## Pressure as a means to set the volume per atom of AuSbS2 (C2/m)

Using VASP 6.6.1 with PBE, we search for the pressure that brings the volume per atom of AuSbS2 (C2/m) to 20.31 Å³ within 0.08 Å³. The accessible settings are restricted to 0, 1, 2 and 4 GPa.

A first calculation at 0 GPa yields 22.00 Å³.
The value is too high. Since pressure lowers the volume per atom, the next setting is 1 GPa, which gives 21.52 Å³.
A linear estimate from the last two runs points to about 3.5 GPa. We run the nearest setting, 4 GPa, and obtain 20.32 Å³.
The result lies within tolerance, so the search stops after three runs.

Below, each run is listed in the order in which it was made.

```
pressure (GPa)  volume per atom (Å³)
0                              22.00
1                              21.52
4                              20.32
```